Which of the crystals of two elements has the wanted product of resistivity and mean free path?

The task is to pick from 8 crystals of two elements the one whose product of resistivity and mean free path comes within 0.30 ×10⁻¹⁶ Ω m² of 12.67 ×10⁻¹⁶ Ω m². Calculations with WC in SIESTA 5.4.2 are run for one candidate at a time. We start from structures that had already been relaxed with PBEsol. From earlier calculations we have the Fermi velocity for each candidate. These values are shown below.

| candidate | structure | mean Fermi velocity (×10⁵ m/s) |
|---|---|---|
| Li2Ag | P6/mmm | 8.00 |
| Li2Pt | P6/mmm | 8.19 |
| Cu2Ag | Immm | 10.91 |
| Cu2Ru | Immm | 3.69 |
| AlRu | WC type | 6.08 |
| Li2Pd | P6/mmm | 8.62 |
| CuRu | WC type | 3.72 |
| Cu2Rh | Immm | 3.12 |

To guide the choice, we use what earlier results for crystals of two elements show, namely that a higher Fermi velocity usually comes with a larger product of resistivity and mean free path. Beginning with Li2Ag, we find 10.09 ×10⁻¹⁶ Ω m². We are below the target and therefore move to a higher Fermi velocity. For Li2Pd, at 8.62 ×10⁵ m/s, we find 12.57 ×10⁻¹⁶ Ω m². The result meets the condition, so this is the crystal sought, found after two runs.